Which of 11 crystals of four elements has a formation energy of -0.910 eV/atom, within 0.100 eV/atom? We calculate the formation energy with r2SCAN in GPAW, one candidate at a time.

Here is the volume per atom of each candidate, as found in earlier calculations.

| candidate | structure | volume per atom (Å³) |
|---|---|---|
| Hf2Si2SO7 | Cm | 12.2 |
| AlAgSnTe4 | I-4 | 33.8 |
| CdSnTeS | R3m | 26.3 |
| Ge6Sn2TeSe7 | Pm | 25.2 |
| Ta3CoPd2Ge3 | Amm2 | 15.2 |
| TiTaAl5W | P4/mmm | 15.8 |
| V3Ag2TeS6 | P-62m | 17.8 |
| HfTiMoSi6 | P2 | 14.5 |
| Cu2ZnSnS4 | Pmn2_1 | 19.9 |
| KYNb2O6 | I-42m | 12.5 |
| LaCeCd3Pb3 | P-4m2 | 27.0 |

We can lean on earlier results for crystals of four elements. In those, crystals with a larger volume per atom mostly had a higher formation energy. The choice follows this trend.

First candidate: Cu2ZnSnS4. Its formation energy is -0.589 eV/atom. We are above the target. So we look for a smaller volume per atom. V3Ag2TeS6, at 17.8 Å³, gives -0.852 eV/atom. The search is over after two runs: this crystal is the one we were looking for.